At which share of N replaced by C does TaNbN2 (P-6m2) reach a lattice parameter a of 3.0476 Å, within 0.0070 Å? We settle this with PBEsol calculations done in VASP. The setup allows runs at 0, 25, 50, 75 and 100 % only, and nothing in between.

The search begins at 0 %, with a result of 2.9513 Å. The first run already used the setting at the end of the range, and its value came out too low. Only settings on one side remain, so the next run used 50 %, which gave 3.0101 Å. Taking a straight line through the last two runs, we expect the target near 82 %. The run at 75 %, the nearest setting available, gives 3.0507 Å. That meets the target of 3.0476 Å within the tolerance, which ends the search after three runs.